The thickness of a film with (100) faces at which the electron affinity of Cd3SeS2 (Imm2) comes to 3.728 eV, within 0.030 eV, is sought. Calculations were performed with r2SCAN+D3(BJ) in the unnamed code. The crystal structures had been relaxed with r2SCAN before these calculations. No settings other than 4.2, 6.3, 8.4 and 10.4 Å were considered in the calculations.

The first run, at 10.4 Å, gives 4.244 eV. A value that was too high was obtained in the first run, which used one of the two extreme settings. The remaining candidates all lay on one side, and 6.3 Å was taken next. The result was 3.966 eV. The last step went the right way but not far enough, so 4.2 Å, further on, is taken next. It gives 3.716 eV. The target 3.728 eV is thereby reached within the tolerance, and no further runs were made.